The aim is to identify the biaxial strain in the (0001) plane for which the volume per atom of HfMoCN (P3m1) equals 10.804 Å³ to within 0.030 Å³. This is addressed by calculations with GPAW at the PBEsol level. The settings accessible to the calculations are restricted to -3, -2, -1 and 0 %.

The search is started at 0 %, which yields 10.976 Å³. The last value was found to be too high. This points to the side of -1 %, because stretching a crystal usually gives it more volume, and a value of 10.793 Å³ was obtained with that setting. This result meets the target within the tolerance. The search was accordingly concluded, two runs having been made in all. The setting that would give exactly 10.804 Å³ is estimated by interpolation to be about -0.94 %.